We look among 13 crystals of three elements for one whose effective electron mass equals 0.497 mₑ to within 0.020 mₑ. Each candidate in turn receives an SCAN calculation in VASP.

The table below lists the minimum direct gap for every candidate, taken from earlier calculations.

```
candidate                  minimum direct gap (eV)
ScInN2 (R-3m)                                 2.97
InAlN2 (P3m1)                                 1.33
HfGeO3 (P4mm)                                 2.71
Al4SbAs3 (P-43m)                              1.01
Al2CdS4 (spinel)                              3.02
NbAu3Se4 (P-43m)                              0.90
AlIn5P6 (P-4m2)                               1.33
HfGeO4 (Cmmm)                                 2.20
Mg2PCl (P3m1)                                 2.35
KGaF4 (I-4m2)                                 6.09
Sr3Hf2O7 (I4/mmm)                             4.42
Cu2PbO2 (C2/c)                                0.91
TiGeO3 (cubic perovskite)                     2.43
```

For crystals of three elements, previous results indicate that minimum direct gap and effective electron mass mostly rise together, so that a larger minimum direct gap points to a larger effective electron mass. This serves as a guide in the search. We take TiGeO3 first and obtain an effective electron mass of 0.288 mₑ. The value lies below the target. We therefore choose Sr3Hf2O7, with a larger minimum direct gap of 4.42 eV, and obtain 0.505 mₑ. Here the result agrees with the target of 0.497 mₑ, which identifies this crystal as the one sought.